## Selecting from crystals of three elements by Debye temperature

For 11 crystals of three elements, SevenNet-0 calculations in SevenNet determine the Debye temperature one crystal at a time until one matches 379 K within 20 K. We already know the mean atomic mass of every candidate, as the following table shows.

| candidate | structure | mean atomic mass (u) |
|---|---|---|
| Co2CuRu | Cm | 70.62 |
| Co3NiCu | R3m | 59.81 |
| TaAlRu2 | P4/mmm | 102.52 |
| Ca6TiO8 | Fm-3m | 27.76 |
| Al2In3As5 | Imm2 | 77.30 |
| La2SiGe | Amm2 | 94.63 |
| Zr2InC | P6_3/mmc | 77.32 |
| Ti4TaN5 | Immm | 44.25 |
| TiAlCu | half-Heusler | 46.13 |
| HfVN2 | P4/mmm | 64.36 |
| MgGa2Te4 | I-4 | 96.31 |

Among crystals of three elements, a higher mean atomic mass mostly goes with a lower Debye temperature, according to earlier results. The search uses this to pick candidates.

1. Ca6TiO8 comes first and gives a Debye temperature of 595 K.
2. Since the value is too high, we move to a higher mean atomic mass and calculate HfVN2 (64.36 u), which yields 366 K.

This crystal meets the target, and the search ends.